For ZnGeO3 (R-3), the biaxial strain in the (11-20) plane is sought at which the onset of strong absorption comes to 4.070 eV (within 0.009 eV). The runs use PBEsol in VASP. Runs are possible only at the following settings: -2.25, -1.5, -0.75 and 0 %.

At 0 % the first run gives 4.007 eV.

An extreme setting was tried first, and its value is too low. The search therefore moves to the remaining side, starting with −0.75 %, which yields 4.073 eV.

The target 4.070 eV is met within the tolerance, and the search ends.